### HfO2 (P4_2/nmc): share of Hf replaced by Ti required for a target density

For HfO2 (P4_2/nmc), the share of Hf replaced by Ti giving a density of 8.79 g/cm³ within 0.30 g/cm³ is located with MACE-MPA-0 calculations in MACE 0.3.16. The accessible settings are limited to 0, 25, 50, 75 and 100 %.

We start at 50 %, which gives 7.39 g/cm³. The result is below the target. To find the direction, a second run is made at 25 %, which gives 8.90 g/cm³. This lies within tolerance, so the search stops after two runs.